The in-plane stress of Nb4BPTe2 (P-3m1) is to be brought to 2.2 GPa, within 0.2 GPa. The required biaxial strain in the (0001) plane is found by runs with PBE, done in GPAW 26.7.0. The runs are limited to -1.5, -0.75, +0.75 and +1.5 %.

The first run is made at +0.75 %. It gives 1.1 GPa. +1.5 % is chosen next. The reason is that the current value is too low and more stretching needs more tensile stress. The run at +1.5 % gives 2.2 GPa. The target of 2.2 GPa is met at +1.5 %, with 2.2 GPa. All together, two runs were needed.